Which of 9 crystals of two elements has a minimum optical phonon frequency of 261 cm⁻¹, within a tolerance of 5 cm⁻¹? To answer this, the minimum optical phonon frequency is computed for each candidate in turn with PET-OMat-S in UPET.

For each candidate the bulk modulus is known from prior calculations, as set out below.

```
candidate    structure  bulk modulus (GPa)
In3Ag5           P-3m1                  57
Si7Ge5            P3m1                  72
Si3Sb4            P31c                  36
HfCo2      cubic Laves                 169
Al6Sn             C2/m                  61
Ti3Cu            Pm-3n                 115
NaAu2           P6/mmm                  67
Zr7V             P-6m2                  93
CeO2          fluorite                 174
```

Prior results for crystals of two elements suggest that the minimum optical phonon frequency is mostly higher where the bulk modulus is higher, and the search makes use of this relation.

1. The initial candidate, Si3Sb4, gives a value of 38 cm⁻¹.
2. The value lies below the target. The next candidate is therefore CeO2, with a higher bulk modulus of 174 GPa, and its calculation yields 262 cm⁻¹.

Accordingly, this is the crystal sought, and no further candidates need to be examined.